With PBEsol in Quantum ESPRESSO 7.5, the electron affinity of 10 films with (110) faces is calculated in turn to find one within 0.10 eV of 4.12 eV. Earlier calculations supply the following values of band gap:

| candidate | crystal structure | film | band gap (eV) |
|---|---|---|---|
| Mg2As2O7(110) | C2/m | 10.2 Å | 3.373 |
| LaSO(110) | Cmce | 10.7 Å | 1.740 |
| HfTiO4(110) | Pmc2_1 | 3.6 Å | 3.861 |
| SiGe(110) | zinc blende | 13.8 Å, H-capped | 0.830 |
| Li2SiO3(110) | Cmc2_1 | 4.7 Å | 3.925 |
| GaSb(110) | – | 9 Å, Sb at the surface | 0.496 |
| CsKF2(110) | P4/mmm | 8.6 Å | 4.474 |
| ZnO(110) | zinc blende | 6.4 Å | 1.357 |
| BN(110) | zinc blende | 5.1 Å | 2.462 |
| Rb2ICl(110) | P4/mmm | 11.7 Å | 3.586 |

In earlier results for films with (110) faces, band gap and electron affinity mostly move in opposite directions, a larger band gap coming with lower values of electron affinity. The next candidate is chosen accordingly.

First comes SiGe(110), which gives 3.60 eV. Too low. Moving to a smaller band gap, the next candidate is GaSb(110) (0.496 eV), which yields 4.05 eV. The search therefore ends here with the crystal sought.